At what thickness of a film with (110) faces does PbS (rock salt) reach a work function of 4.181 eV, to within 0.004 eV? I run PBEsol calculations in CP2K 2026.2 to answer that. The available runs cover 6.3, 10.4, 14.6 and 18.8 Å, with nothing in between.

My first run is at 10.4 Å. It gives 4.210 eV. That is too high, and one run does not tell me which way to go, so I make a second run at 6.3 Å. It gives 4.264 eV.

That moves away from the target, so I turn around and run 14.6 Å. It gives 4.180 eV. This lies within the tolerance, so I stop the search.